We search for the biaxial strain in the (001) plane that brings the minimum direct gap of ZnSn7O8 (Pmm2) to 1.86 eV within 0.01 eV, using HSE06@PBE in GPAW 26.7.0. These calculations use structures previously relaxed with r2SCAN+D3(BJ). We can run calculations only at -1.5, -1, -0.5 and 0 %.

The first run, at -1 %, gives 1.83 eV.

That lies below the target. One run cannot show which way to move, so the next run goes to -0.5 % and gives 1.87 eV. The result lies within the tolerance, which ends the search after two runs.